The aim is to find the strain along [1-100] under uniaxial stress at which the band gap of In4Se3S (P3m1) reaches 0.45 eV, within 0.01 eV. Calculations with PBE+D3 in Quantum ESPRESSO are used to answer this. All structures had first been relaxed using PBE+D3(BJ), and these calculations start from the relaxed geometries. Calculations are available only at the settings -1, -0.5, 0, +0.5 and +1 %.

At 0 %, the first calculation yields 0.39 eV. A second point is needed, as the value is too low but one run cannot show which way to go. At -0.5 %, the result is 0.42 eV. The last two results, joined by a straight line, point to about -1.00 %. Since the nearest available setting is -1 %, the next run is made there. It gives 0.45 eV. That result is within the tolerance, and the search is complete after three runs.